The target is a minimum direct gap of 2.66 eV for MgGeO3 (C2/c), with a tolerance of 0.01 eV. The pressure is varied, and each setting is calculated with PBEsol+D3(BJ) in SIESTA 5.4.2. Only the values 0, 1.5, 3, 4.5 and 6 GPa can be sampled in the calculations.

A first run at 0 GPa yields 2.56 eV. Run one used the outermost setting, and the value came out too low. The remaining settings are all on one side. The search moved to 3 GPa. This run gave 2.66 eV. This is within the tolerance of the target. The search ends here.